# Search for a specified band gap among crystals that contain nickel

Among 8 crystals that contain nickel, a crystal with a band gap of 7.40 eV within 0.20 eV is sought. The band gap is obtained for one candidate after another from r2SCAN0 calculations in VASP. The geometries were taken from an earlier relaxation with r2SCAN. The mean atomic masses of the candidates are known beforehand and are tabulated below.

```
candidate,structure,mean atomic mass (u)
CaMgNi4O8,I-4,30.51
K2MgNiF6,P4/mmm,27.52
NiF2,P4_2/mnm,32.23
MgNi2O4,I4_1/a,29.38
KNiF3,cubic perovskite,30.96
NiSnO3,R-3,45.08
K4MgNi3F12,Im-3m,29.24
K4Mg3NiF12,Im-3m,25.80
```

Within crystals that contain nickel, earlier results show a smaller band gap for most of those with a higher mean atomic mass. This serves as a guide in choosing among the candidates.

A first calculation, for MgNi2O4, gives 2.61 eV.

The result lies below the target, so K4Mg3NiF12 is taken next because of its lower mean atomic mass of 25.80 u. It gives 8.75 eV.

Drawing a straight line through the two most recent results gives a mean atomic mass of roughly 26.59 u. Among those left, K2MgNiF6 (27.52 u) is nearest and yields 7.89 eV.

The linear estimate based on the last two results corresponds to a mean atomic mass of approximately 28.50 u. The next candidate is therefore K4MgNi3F12, with 29.24 u, which gives 7.32 eV.

This is the crystal in question, and no further candidates are examined.